Here I determine, with MS2 calculations in VASP, the strain along [110] under uniaxial stress at which Tl2CdSnTe4 (I-42m) has a band gap of 0.55 eV within 0.01 eV. The calculations start from structures previously relaxed with PBE. I can give results for -1.5, -0.75, 0, +0.75 and +1.5 % only, since these are the settings at which runs are possible.

At 0 %, the first result is 0.58 eV. The value is too high. With only one run the direction is unknown, so I try +1.5 % next, which gives 0.64 eV. The last two runs, joined by a straight line, point to about -0.75 %. I take -0.75 % as the nearest setting and obtain 0.54 eV. That is close enough to the target of 0.55 eV, and the search ends here.

For reference, here are all of these runs in the order in which I carried them out.

```
strain (%),band gap (eV)
0,0.58
1.5,0.64
-0.75,0.54
```